VASP 6.6.1 calculations with PBEsol guide the search. The target is a mean nearest-neighbour distance of 1.563 Å for BN (wurtzite), within 0.002 Å. We vary the biaxial strain in the (11-20) plane. We restrict the search to the settings we can compute, which are -2, -1, 0, +1 and +2 %.

The search starts at 0 %, with a result of 1.560 Å. Here stretching a crystal usually moves its atoms apart. Our result is too low, so +1 % is the sensible next step. It yields 1.564 Å. This is close enough. We end the search here.